The biaxial strain in the (100) plane at which TiCu (P4/nmm) reaches a target strain normal to the plane

We search for the biaxial strain in the (100) plane that sets the strain normal to the plane of TiCu (P4/nmm) to -3.01 % within 0.30 %. Each run uses PBEsol in the unnamed plane-wave code. Calculations are available only at -2.4, -1.2, +1.2 and +2.4 %.

Our first run uses +1.2 % and returns -1.42 %.

The current result is too high. It is known that a crystal that is stretched in a plane usually gets thinner across it. This points to +2.4 %, which yields -2.82 %. This is within the tolerance, so no further run is needed.